I sought the pressure at which the effective electron mass of ZrSnSe2S2 (P-4) reaches 0.519 mₑ within 0.006 mₑ, using r2SCAN calculations in VASP 6.6.1. Calculations can be carried out only at the following settings: 0, 1.5, 3, 4.5 and 6 GPa.

The first run, at 4.5 GPa, gave 0.534 mₑ.

With the result above the target and no direction yet known, I tried 6 GPa next, which gave 0.505 mₑ. No available setting reached the target. The neighbouring settings 4.5 GPa and 6 GPa gave results on either side of 0.519 mₑ, but neither fell within the tolerance. The closer of the two was 6 GPa, with 0.505 mₑ, and a linear interpolation between them places the target at about 5.3 GPa.